**Minimum direct gap of InSe (I4/mcm) as a function of strain along [001] under uniaxial stress**

This search determines the strain along [001] under uniaxial stress that gives InSe (I4/mcm) a minimum direct gap of 0.452 eV within 0.005 eV. Each run is an LAK calculation in VASP 6.6.1. All structures had previously been relaxed with r2SCAN. No runs can be made at settings other than -3, -2, -1 and 0 %.

At 0 %, the first calculation gives 0.490 eV.

The first run used the setting at one end of the range. Its value was too high. Only settings on one side are left, so -1 % is next. It gives 0.454 eV.

This is within the tolerance, and the search ends here.